Screening crystals that contain magnesium for a target band gap

The question is which of 13 crystals that contain magnesium has a band gap of 1.79 eV, to within 0.10 eV. Candidates are calculated one after the other with LDA in CP2K.

The starting point is the formation energy of each candidate, taken from earlier calculations. The table lists them.

\begin{tabular}{lrr}
\hline
candidate & structure & formation energy (eV/atom) \\
\hline
MgZn3Se4 & P3m1 & -0.7894 \\
MgNi3C & Pm-3m & -0.1215 \\
Mg6SeS5 & P3m1 & -1.3889 \\
Mg2Cd3O5 & Imm2 & -1.7239 \\
MgHg3Te4 & P-43m & -0.3027 \\
Mg7HgSe2S6 & Cm & -1.2241 \\
Mg2SiGeN4 & Pc & -1.1967 \\
Mg3TeSe2 & P3m1 & -1.0338 \\
Mg3Zn5Te6Se2 & R3m & -0.6129 \\
MgCdTeSe & Pmm2 & -0.7027 \\
Mg2Cd & antifluorite & -0.0012 \\
MgInP2C2 & Pmm2 & 0.3591 \\
MgSiN2 & R3m & -1.1189 \\
\hline
\end{tabular}

Among crystals that contain magnesium, a higher formation energy mostly goes with a smaller value of the band gap, according to earlier results. The search uses this relation.

The first candidate is MgZn3Se4. Its band gap comes out as 1.34 eV. The value falls short of the target, so the search moves to a lower formation energy. The next candidate, MgSiN2, has -1.1189 eV/atom. It yields 1.66 eV. Drawing a straight line through the two latest results gives a formation energy of roughly -1.2528 eV/atom. Among those left, Mg7HgSe2S6 lies nearest, at -1.2241 eV/atom. It yields 1.75 eV. This is the crystal that was looked for. No further candidate needs to be examined.